Calculations with PBEsol in VASP 6.6.1 were used to find which of 13 crystals that contain niobium has an electronic permittivity of 5.998, within 0.090. We calculated one candidate at a time. Earlier calculations provide the band gap for every candidate. These values are given in the following table.

| candidate | structure | band gap (eV) |
|---|---|---|
| RbNbO3 | Amm2 | 2.14 |
| KLiTaNbO6 | F-43m | 1.85 |
| Lu2TaNbO8 | P2 | 3.53 |
| NbBiO4 | I4_1/amd | 2.71 |
| K2TaNbO6 | Fm-3m | 1.77 |
| Cs2TaNbO6 | Fm-3m | 1.52 |
| Ca2ScNbO6 | Pmm2 | 2.44 |
| MgTaNbO6 | P4_2nm | 2.50 |
| Rb3NbO8 | I-42m | 2.83 |
| KBaHfNbO6 | F-43m | 2.41 |
| Na2TaNbO6 | P4/m | 1.92 |
| TaNbBi2O8 | P2 | 2.37 |
| NbAg3Te3Se | R3m | 0.95 |

For crystals that contain niobium, earlier results indicate that the electronic permittivity is mostly lower where the band gap is larger. The choice of candidates follows this trend.

For the first candidate, KBaHfNbO6, the electronic permittivity came out as 5.204. To raise the result, the next candidate needed a smaller band gap. Na2TaNbO6, with 1.92 eV, gave 5.785. The last two results define a straight line that reaches the target at a band gap of about 1.74 eV. The nearest remaining candidate, K2TaNbO6 with 1.77 eV, gave 5.986. It is therefore the crystal that was looked for. The search required three runs.